Which of the crystals that contain copper comes closest to a target mean nearest-neighbour distance

To find a crystal among 9 crystals that contain copper with a mean nearest-neighbour distance of 2.294 Å (within 0.020 Å), I calculated candidates one at a time using PBEsol in the unnamed code.

Already known for every crystal is the mean atomic mass, given in the table below.

```
candidate  structure  mean atomic mass (u)
CaCuN       P6_3/mmc                    39
ZnCdCu2O4     P4/mmm                    46
CuPtIrRu        P4mm                   138
Nb2Cu3O8         P-1                    39
Cu2GeSe2S     Cmc2_1                    65
CeYCu2Se4       C2/m                    84
GaCuS2          R-3m                    49
Cs2CuPBr6     P4/mmm                    84
CuW             R-3m                   124
```

Earlier results for crystals that contain copper show that those with a higher mean atomic mass mostly have a larger mean nearest-neighbour distance, which helps guide the choice.

A first run on CuW yields 2.676 Å.

Too high. Moving to a lower mean atomic mass, the next candidate is CeYCu2Se4 at 84 u, giving 2.488 Å.

From a linear estimate, the target should be near a mean atomic mass of 43 u. Among the remaining crystals, ZnCdCu2O4 (46 u) is closest and gives 2.179 Å.

The last two results, joined by a straight line, reach the target at a mean atomic mass of about 60 u. So next is Cu2GeSe2S, with 65 u, giving 2.291 Å.

This crystal matches 2.294 Å within tolerance, which ends the search.